The aim is the share of Se replaced by S at which HfPt2TeSe5 (Cm) has a volume per atom of 21.1 Å³, to within 0.1 Å³. Calculations use PBE+D3(BJ) in VASP 6.6.1. Only the settings 0, 40, 60, 80 and 100 % are available for calculation, and no values in between can be run.

The search begins at 100 %, with a result of 20.6 Å³. The search began at the limit of the available settings, and the result there was too low. With only one direction left open, the next run took 60 % and returned 21.5 Å³. A linear estimate puts the target at roughly 78 %, so the next run is at 80 %, the closest setting. It gives 21.0 Å³. This is within the tolerance. The search is complete after three runs.

The table below lists every run described above, in the order in which they were made.

```
share replaced (%)  volume per atom (Å³)
100                                 20.6
60                                  21.5
80                                  21.0
```